In this example we had 8 crystals of space group P-43m that contain carbon and wanted to find one with a minimum optical phonon frequency of 503.85 cm⁻¹, within 10.00 cm⁻¹. We calculated the minimum optical phonon frequency with GFN1-xTB in tblite, one candidate at a time.

Earlier calculations had given us the bulk modulus for each candidate. The table below lists them.

| candidate | bulk modulus (GPa) |
|---|---|
| Si3C5 | 252 |
| Ge3C5 | 215 |
| Ti3SiC4 | 173 |
| Ti4GeC3 | 107 |
| Ge5C3 | 121 |
| Ge7C | 84 |
| SiC7 | 393 |
| Si3SnC4 | 191 |

From earlier results we knew that, for crystals of space group P-43m that contain carbon, the minimum optical phonon frequency mostly rose with the bulk modulus. So when we needed a higher minimum optical phonon frequency, we looked at candidates with a higher bulk modulus.

We began with Ti3SiC4 and obtained a minimum optical phonon frequency of 153.94 cm⁻¹. We were below the target. Following the rule of thumb, we tried SiC7, whose bulk modulus of 393 GPa is higher. The result was 498.44 cm⁻¹. The value lay within the tolerance, so this crystal was the one, and the search was complete after two runs.